## How to tune the density of GaAs (zinc blende) through the biaxial strain in the (001) plane

For GaAs (zinc blende), we want to find the biaxial strain in the (001) plane at which the density comes to 5.134 g/cm³, within 0.020 g/cm³. We answer this with calculations using PBEsol in GPAW. Only the following settings are open to us for calculations: -3, -1.5, 0, +1.5 and +3 %. Any answer must come from one of these.

To start, we run the calculation at 0 %. It gives 5.215 g/cm³. Let us use what we know from physics. The current value is too high, and stretching a crystal usually lowers its density. That points us toward +3 %, and the calculation gives 5.060 g/cm³. If we draw a straight line through the last two results, it meets the target at roughly +1.6 %. We take the closest available setting, +1.5 %, and get 5.135 g/cm³. Because this is within the tolerance, the search is finished after three runs.